We search 12 crystals of space group P4/mmm that contain lanthanum for a density of states near the Fermi level of 1.60 states/eV per atom, allowing a deviation of 0.05 states/eV per atom. The calculations, one candidate at a time, use PBEsol in VASP 6.6.1.

Before starting, we gather the mean nearest-neighbour distance of each candidate from earlier calculations in the following table.

<table>
<tr><th>candidate</th><th>mean nearest-neighbour distance (Å)</th></tr>
<tr><td>LaNbC2</td><td>2.4301</td></tr>
<tr><td>La2NiGeO6</td><td>2.0288</td></tr>
<tr><td>La6MgIn</td><td>3.5137</td></tr>
<tr><td>LaTiTeO2</td><td>2.3588</td></tr>
<tr><td>La2VPtO6</td><td>2.1212</td></tr>
<tr><td>La2Ti2SeO5</td><td>2.1683</td></tr>
<tr><td>La2NiSnO6</td><td>2.0999</td></tr>
<tr><td>La2MnSiO6</td><td>1.9808</td></tr>
<tr><td>LaAl2FeO6</td><td>1.9815</td></tr>
<tr><td>CaLa</td><td>3.6239</td></tr>
<tr><td>LiLaRu2O6</td><td>2.0740</td></tr>
<tr><td>La2NiSiO6</td><td>1.9690</td></tr>
</table>

Since earlier results for crystals of space group P4/mmm that contain lanthanum show that those with a larger mean nearest-neighbour distance mostly have a higher density of states near the Fermi level, we let the mean nearest-neighbour distance guide our choice.

The calculation for La6MgIn, our first candidate, yields 1.30 states/eV per atom. Because the value is below the target, we look for a larger mean nearest-neighbour distance and take CaLa (3.6239 Å). Its result is 1.57 states/eV per atom. The search among the crystals is complete, since this one meets the target of 1.60 states/eV per atom.